Aim: among 11 crystals that contain hafnium, find one with a mean nearest-neighbour distance of 2.681 Å, within 0.030 Å. Candidates are calculated one by one with PBEsol in VASP 6.6.1. The mean atomic mass of each candidate is already known and is listed below.

```
candidate   structure  mean atomic mass (u)
HfTi2MoO8        Cmmm                  41.5
HfSn3O8         I-42m                  55.2
HfMoN2F2        P-4m2                  56.7
ZrHfSi2Se2       Imma                  80.6
SrHfO3           Pnma                  62.8
HfZnO3            R32                  58.4
Ba2HfTiO6      P4/mmm                  59.7
CaHfMoO6         P312                  45.6
KLaHfFeO6       F-43m                  50.8
HfSe          WC type                 128.7
Hf2Rh          I4/mcm                 153.3
```

For crystals that contain hafnium, earlier results link a higher mean atomic mass with a larger mean nearest-neighbour distance in most cases. That trend steers the choice of candidate. The first candidate is HfMoN2F2, with a mean nearest-neighbour distance of 2.143 Å. Too low. The next candidate should have a higher mean atomic mass, so HfSe (128.7 u) is tried. It gives 2.691 Å. That result meets the target of 2.681 Å, and the search stops after two runs.